Adjustment of the band gap of Nb2O5 (C2/m) by variation of strain along [001] under uniaxial stress

The target is a band gap of 2.56 eV ± 0.02 eV for Nb2O5 (C2/m). The strain along [001] under uniaxial stress is varied, and each setting is evaluated with r2SCAN in VASP. Calculations are available only at -1.2, 0, +1.2 and +2.4 %.

Starting at 0 % gave 2.68 eV. A value above the target was obtained, and one run alone gives no direction, so +1.2 % was tried next, with the result 2.79 eV. A linear estimate from the last two results places the target near -1.3 %. The closest available setting is -1.2 %, which gave 2.57 eV. This is within the tolerance of the target, and the search was ended after three runs.